**Adjustment of share of V replaced by Ta to reach the required mean nearest-neighbour distance of VCo2Ni (R-3m)**

At which share of V replaced by Ta does the mean nearest-neighbour distance of VCo2Ni (R-3m) come to 2.433 Å, within 0.003 Å? PBEsol calculations in VASP were used to find out. Runs were possible only at 0, 33.3, 66.7 and 100 %.

At 0 %, the initial run yielded 2.398 Å.

The initial setting was at one end of the range, and the result was too low. All remaining candidates lay on one side of it. The next run used 66.7 % and gave 2.435 Å. The tolerance was met, and the search ended here.